Target: a strain normal to the plane of −0.6 % (tolerance 0.1 %) for Ni2Pd (C2/c), adjusted through the biaxial strain in the (010) plane. Method: EAM, LAMMPS. Calculations are available only at -1.6, -0.8, +0.8 and +1.6 %.

The initial calculation at −1.6 % yields 1.5 %. It is known that a crystal that is stretched in a plane usually gets thinner across it. As the value so far is too high, the next run used −0.8 % and yielded 0.7 %. The last two results, connected by a straight line, meet the target at about +0.50 %. At +0.8 %, the closest available setting, the result is −0.6 %. This meets the target within the tolerance, so the search terminates.